I looked for the pressure at which TaVSi2 (Pmmm) has a density of 9.338 g/cm³, within 0.040 g/cm³. The runs used PET-OMAD-S in UPET. We can only run it at 0, 5, 10 and 20 GPa.

I began with a run at 10 GPa. It came out at 8.961 g/cm³.
So far the value is too low. Since pressure raises the density, the next setting should be 20 GPa. It gives 9.351 g/cm³.
This lies within the tolerance of the target. The search took two runs.
Between the runs, an interpolation puts exactly 9.338 g/cm³ near 19.67 GPa.